Candidates: 12 crystals that contain silver. The bulk modulus of each is calculated in turn with PET-OMat-S in UPET until one reaches 149.3 GPa within 5.0 GPa. Known formation energies of the candidates, from earlier calculations, are as follows.

| candidate | formation energy (eV/atom) |
|---|---|
| ZrAgGe (I4/mmm) | -0.470 |
| NiAgRu2 (R-3m) | 0.355 |
| Co2NiAg (Pmm2) | 0.308 |
| CuAg4PdSn2 (Pm) | -0.081 |
| Al4Co2AgRu (I4/mmm) | -0.465 |
| Cu2AgPt (Pmm2) | 0.004 |
| LiAg3Cl4 (P-43m) | -0.938 |
| Ag2PdSn (P3m1) | -0.063 |
| Al7Ag (R-3m) | -0.012 |
| CuAg3P4Se4 (Pm) | -0.072 |
| AgI (zinc blende) | -0.379 |
| Ni3CuAg2 (P3m1) | 0.209 |

Earlier results for crystals that contain silver show that a higher formation energy mostly goes with a higher bulk modulus. This guides the choice among crystals that contain silver. The search starts with LiAg3Cl4, which gives 27.4 GPa. To raise the value, a crystal with a higher formation energy is taken: CuAg3P4Se4, at -0.072 eV/atom. Its result is 51.3 GPa. The last value is too low. Moving to a higher formation energy, the next candidate is NiAgRu2, with 0.355 eV/atom. It gives 196.7 GPa. By a linear estimate from the last two results, the target lies at a formation energy near 0.216 eV/atom. Ni3CuAg2, at 0.209 eV/atom, is the closest remaining candidate and gives 138.9 GPa. A straight line through the last two results places the target at a formation energy of about 0.235 eV/atom. Of the remaining candidates, Co2NiAg is nearest, at 0.308 eV/atom, and gives 149.7 GPa. Co2NiAg gives 149.7 GPa, which meets the target. Search complete.